Search of crystals that contain sulfur for a set value of density

Among 11 crystals that contain sulfur, one with a density of 5.974 g/cm³ is wanted, to within 0.060 g/cm³. The density is obtained for each candidate in turn with HSE12s, using the unnamed plane-wave code. The search is guided by the mean atomic mass, known for all candidates and given below.

| candidate | structure | mean atomic mass (u) |
|---|---|---|
| In2SeS | P4/nmm | 85.17 |
| AlWS4 | C2/m | 56.51 |
| YAgS2 | P-42_1m | 65.22 |
| Cu2ZnSnS4 | I-4 | 54.93 |
| AlGaW2S8 | Cm | 60.07 |
| In2SeS | P4/mmm | 85.17 |
| GaCuTeS | Cc | 73.23 |
| RuS2 | rutile | 55.06 |
| GeS2 | rutile | 45.58 |
| NbS | NiAs type | 62.48 |
| YScAg2S4 | Cmm2 | 59.73 |

Previous work on crystals that contain sulfur shows that a higher mean atomic mass usually goes with a higher density. Within crystals that contain sulfur, this serves as a guide when choosing which candidate to calculate. The first calculation, for YAgS2, yields 4.934 g/cm³. The result is below the target, which points to a crystal with a higher mean atomic mass. In2SeS (P4/nmm), whose mean atomic mass is 85.17 u, gives 5.980 g/cm³. The search therefore ends here, after two runs, with this crystal as the answer.